At which biaxial strain in the (110) plane does the volume per atom of Pt (fcc) equal 15.087 Å³, within 0.020 Å³? PBEsol calculations in SIESTA are used to answer this. Runs are available at -0.5, 0, +0.5 and +1 % and at no intermediate or further settings.

The first run, at 0 %, gives 15.001 Å³. The result so far is too low. Since stretching a crystal usually gives it more volume, the next run used +1 %, which gave 15.134 Å³. From the last two runs, a linear estimate gives roughly +0.65 %. The next run is therefore at +0.5 %, the nearest possible setting, and gives 15.059 Å³. The target of 15.087 Å³ lies between the results for +0.5 % and +1 %, which are neighbouring settings, but neither result is within the tolerance. The closest is +0.5 %, with 15.059 Å³. A straight line between the two results reaches the target at about +0.69 %.